The aim is to set the biaxial strain in the (110) plane so that Ba2PrSbO6 (Fm-3m) reaches a density of 6.29 g/cm³, to within 0.01 g/cm³. Calculations with SevenNet-l3i5 in SevenNet are used for this. Runs are only possible at 0, +0.8, +1.6 and +2.4 %.

The first run is at +2.4 %. It gives 6.19 g/cm³. So far the value is too low. Since stretching a crystal usually lowers its density, the search moves to +1.6 %. The result is 6.25 g/cm³. A linear estimate from the last two points puts the target near +1.07 %. We run at +0.8 %, the closest setting on offer, and get 6.31 g/cm³. No setting meets the target. The settings +0.8 % and +1.6 % are neighbours, and 6.29 g/cm³ falls between their results. Both miss the tolerance. The nearer is +0.8 %, with 6.31 g/cm³. Linear interpolation puts the target at roughly +1.07 %.

The table below lists every run described above, in the order in which they were made.

```json
[
  {"strain (%)": 2.4, "density (g/cm³)": 6.19},
  {"strain (%)": 1.6, "density (g/cm³)": 6.25},
  {"strain (%)": 0.8, "density (g/cm³)": 6.31}
]
```